At which strain along [100] under uniaxial stress does Al2GaIn3N6 (Cm) reach a band gap of 0.662 eV, within 0.006 eV? We settle this with PBEsol calculations done in Quantum ESPRESSO. Only the settings -3, -2, -1 and 0 % are available for runs.

Our first calculation was done at 0 %. It gives 0.736 eV.

The first run already used the setting at the end of the range, and its value came out too high. Only settings on one side remain, so the next run used −2 %, which gave 0.662 eV. The value is within the tolerance, and we stopped the search at this point, after two runs in total.